The task: find the biaxial strain in the (001) plane that gives AlGaPN (Cm) a mean nearest-neighbour distance of 2.0763 Å, within 0.0010 Å. We use MACE-MPA-0 in MACE 0.3.16. Only the settings -1.6, -0.8, 0, +0.8 and +1.6 % are available for a run, and the search stays within them.

The search begins at 0 %, which gives 2.0712 Å.

So far the value is too low. We know that stretching a crystal usually moves its atoms apart. This points to +0.8 % as the next setting, and it yields 2.0763 Å.

The search ends here, since the result matches 2.0763 Å within the tolerance.